Picking one of the crystals that contain silicon by its effective electron mass

Our candidates are 9 crystals that contain silicon. The goal is an effective electron mass of 0.64 mₑ, within 0.01 mₑ. Each calculation uses PBE+D3 in SIESTA 5.4.2 and covers one crystal. The geometry of each crystal was relaxed earlier, using PBE. From earlier calculations, each candidate has a known minimum direct gap. The table collects them.

```
candidate   structure  minimum direct gap (eV)
Si4GeSnN8          Pm                     2.94
ZnSiS3            R3c                     0.50
SiC            P6_3mc                     2.85
Mg2SiSnN4         I-4                     2.44
SnSiO4        P-42_1m                     1.53
Si2Ge3SnN8         Pm                     2.08
Li8SiGeO8        Amm2                     4.44
ZnAl6SiN8          Pm                     3.90
Si3Ge3N8           Cc                     3.22
```

Earlier results for crystals that contain silicon show that those with a larger minimum direct gap mostly have a larger effective electron mass. We use this to guide the choice. We begin with Si2Ge3SnN8 and get 0.30 mₑ. Too low. The next candidate should have a larger minimum direct gap. We choose Li8SiGeO8, whose minimum direct gap is 4.44 eV, and get 0.64 mₑ. The search is over after two runs: this crystal is the one we were looking for.